Sought is a crystal among 9 crystals of space group P4/mmm whose density of states near the Fermi level is 0.99 states/eV per atom (within 0.03 states/eV per atom). Candidates are calculated one after the other with optB88-vdW, using VASP 6.6.1. All structures had been relaxed beforehand, with PBE. For each candidate, the mean atomic mass is known beforehand. These values are listed here.

| candidate | mean atomic mass (u) |
|---|---|
| FeNi6Pt | 75 |
| Sr2NbSnO6 | 48 |
| TiCdSO2 | 45 |
| Sr2TiRuO6 | 42 |
| FeNi | 57 |
| NaLaRu2O6 | 46 |
| NbSnPb2O6 | 72 |
| KLaRu2O6 | 48 |
| TiSnSO2 | 46 |

Previous calculations on crystals of space group P4/mmm mostly show a higher density of states near the Fermi level for those with a higher mean atomic mass. The search was guided accordingly.

For TiSnSO2, the first candidate, a density of states near the Fermi level of 0.08 states/eV per atom is calculated. The result is below the target. FeNi6Pt, whose mean atomic mass is higher (75 u), is calculated next, and 1.29 states/eV per atom is obtained. With the result above the target, NbSnPb2O6 is calculated next, as its mean atomic mass of 72 u is lower. This yields 0.44 states/eV per atom. Search outcome: no match. According to the guiding rule and the values computed so far, the wanted crystal should have a mean atomic mass in the range 72 u to 75 u. No candidate left untested falls within this range. The closest value, 1.29 states/eV per atom, was given by FeNi6Pt.